Finding the biaxial strain in the (0001) plane that sets the minimum direct gap of GaCuO2 (R-3m)

We look for the biaxial strain in the (0001) plane at which GaCuO2 (R-3m) has a minimum direct gap of 1.676 eV, within 0.009 eV. The runs use PBEsol in VASP. The search is limited to -1, 0, +1 and +2 %. Runs at other settings are not possible.

Starting at 0 % yields 1.650 eV. That is too low. We need a second point to see the trend and choose +1 %. The result is 1.600 eV. Wrong direction. We switch to the other side, at -1 %, and obtain 1.693 eV. The search ends without a match. The target of 1.676 eV falls between the results for -1 % and 0 %, but both miss the tolerance. -1 % comes closest, at 1.693 eV. Linear interpolation gives about -0.6 % for the target.